The question here is which volume per atom gives Pt (bcc) a pressure of 1.8 GPa, to within 0.5 GPa. Calculations with revPBE, run in the unnamed plane-wave code, are used to answer it. We can perform runs at 14.767, 15.409, 15.839, 15.904, 16.051 and 17.335 Å³, but at no other settings.

We begin at 15.409 Å³, which yields 10.3 GPa. The present result is too high, and a smaller volume means a higher pressure. This points to 16.051 Å³ as the next setting. There the value comes out at 0.0 GPa. The last two runs, joined by a straight line, point to roughly 15.939 Å³. The closest setting that can be used is 15.904 Å³, and it yields 1.6 GPa. That is within the tolerance, and no further run is needed.